This section searches 8 films that contain arsenic for an electron affinity of 3.384 eV within 0.030 eV, calculating one candidate after another with revPBE in SIESTA. Before the calculations reported here, each structure was relaxed using PBE.

Known band gap of the candidates (earlier calculations):

```
candidate          crystal structure    film  band gap (eV)
Al4GaAs2P3(100)                 Imm2   7.9 Å           1.39
Ga5Sb4As(100)                  I-4m2   4.3 Å           0.85
Ga3AsP2(010)                    Imm2  11.8 Å           1.09
AlGa2Sb2As(11-20)               P3m1   6.5 Å           0.25
Ga2SbAs(11-20)                   R3m   8.5 Å           0.93
Al2GaAs3(100)                  I-4m2   4.1 Å           1.91
Al4SbAsP2(11-20)                 R3m   8.1 Å           0.95
Ga3Sb2As(11-20)                 P3m1   6.4 Å           0.29
```

Among films that contain arsenic, a larger band gap has in earlier results mostly gone with a smaller electron affinity. The choice of candidates follows this rule.

The first candidate is Ga2SbAs(11-20), with an electron affinity of 3.620 eV.

The result exceeds the target. The next candidate has a larger band gap: Al4GaAs2P3(100) (1.39 eV), giving 3.965 eV.

Deviation: the result for Al4GaAs2P3(100) lies further from the target, although its band gap suggested otherwise. The band gap is not decisive by itself. The search is continued. Since the value lies above the target, Al2GaAs3(100) is chosen for its larger band gap of 1.91 eV. It yields 3.384 eV.

This is the crystal sought. The search is complete after three runs.